The task is to find, among 11 crystals of three elements, one whose minimum direct gap equals 1.44 eV to within 0.20 eV. Candidates are calculated one after another with HSE03, using VASP 6.6.1. All structures entered the calculations already relaxed, the relaxation having been done with PBEsol.

The table below gives the known mean atomic mass of every candidate.

```
candidate     structure  mean atomic mass (u)
Cu2AuI3            P3m1                 117.5
Pb4Se3S            Imma                 137.2
ZrPdSi     half-Heusler                  75.2
Hf3GeO8              C2                  61.3
SrHCl          P6_3/mmc                  41.4
LaLuO3             Pnma                  72.4
YAl3O6              R-3                  26.6
LaYO3              P3m1                  55.2
In3As2P            P3m1                  87.5
Si2SnO6            C222                  30.1
LuOF               R-3m                  70.0
```

For crystals of three elements, earlier work suggests a general tendency: where the mean atomic mass is higher, the minimum direct gap is mostly smaller. The search makes use of this.

1. The first candidate is Si2SnO6, whose minimum direct gap comes out as 4.83 eV.
2. Since the value is too high, the next candidate should have a higher mean atomic mass. ZrPdSi, with 75.2 u, gives 1.56 eV.

That matches the target of 1.44 eV, so this crystal is the one being looked for.